We want the strain along [0001] under uniaxial stress at which LiSbTe2 (P-3m1) has a maximum zone-centre phonon frequency without LO shift of 207 cm⁻¹, to within 1 cm⁻¹. The runs below use MACE-MPA-0 in MACE 0.3.16. Only the settings -3, -2, -1 and 0 % can be used here, so any value in between has to be judged from these runs.

Starting at -3 %, we obtain 224 cm⁻¹. Starting from an extreme setting, the first result was too high. Settings on that side are exhausted by definition, so we move inward to -2 %. The result there is 216 cm⁻¹. A straight line through the last two runs reaches the target at about -0.9 %. The nearest available setting is -1 %, which gives 207 cm⁻¹. That result is close enough to the target, and the search ends.